Finding the share of Mg replaced by Zn that gives MgO (rock salt) a chosen lattice parameter a

We want the share of Mg replaced by Zn at which MgO (rock salt) has a lattice parameter a of 4.2768 Å. A deviation of up to 0.0020 Å is acceptable. The calculations use vdW-DF-cx in SIESTA. Only the settings 0, 25, 50, 75 and 100 % are open to us.

First run: at 0 %, the result is 4.2582 Å. The first run used an extreme setting. Its value is too low. Only settings on one side remain. The next run uses 25 %. It gives 4.2674 Å.

Fitting a straight line to the last two runs gives about 51 %. So the next run is at 50 %. It gives 4.2755 Å. The target was 4.2768 Å. This result lies within the tolerance, so we stop after three runs.